The search covers 14 crystals that contain sulfur. Goal: a band gap of 2.29 eV, within 0.10 eV. Each candidate is run separately with GLLB-SC in GPAW. Before these calculations, all structures had been relaxed with PBEsol. For all candidates, the mean atomic mass is available beforehand:

<table>
<tr><th>candidate</th><th>mean atomic mass (u)</th></tr>
<tr><td>SnPb4S5 (C2/m)</td><td>110.78</td></tr>
<tr><td>ZrS2 (P2_1/c)</td><td>51.78</td></tr>
<tr><td>ZnCd3Se3S (Cm)</td><td>83.95</td></tr>
<tr><td>Be2HgS3 (P3m1)</td><td>52.47</td></tr>
<tr><td>K2S3 (Cmc2_1)</td><td>34.88</td></tr>
<tr><td>Zn3Te2S (I-4m2)</td><td>80.57</td></tr>
<tr><td>Zn3CdTeS3 (R3m)</td><td>66.54</td></tr>
<tr><td>Cd2HgSeS2 (P3m1)</td><td>94.75</td></tr>
<tr><td>MgZnS2 (Cm)</td><td>38.45</td></tr>
<tr><td>Zn5TeSe2S2 (Imm2)</td><td>67.66</td></tr>
<tr><td>SiSnSe2S2 (C2)</td><td>61.48</td></tr>
<tr><td>GeSn2Te2S (P3m1)</td><td>99.55</td></tr>
<tr><td>Zn2TeS (P-4m2)</td><td>72.60</td></tr>
<tr><td>Mg2ZnCdS4 (Pm)</td><td>44.33</td></tr>
</table>

Among crystals that contain sulfur, those with a higher mean atomic mass mostly have a smaller band gap, according to earlier results. The choice follows that. The first candidate is GeSn2Te2S. Its band gap comes out as 0.33 eV. To bring the value up, the next candidate has a lower mean atomic mass: Zn3CdTeS3 (66.54 u). It returns 0.76 eV. The last result is below the target, so the search moves to a lower mean atomic mass. MgZnS2, with 38.45 u, gives 4.94 eV. A straight line through the last two results puts the target at a mean atomic mass of about 56.26 u. Closest among those left is Be2HgS3 (52.47 u), which gives 2.24 eV. This is the crystal that was looked for.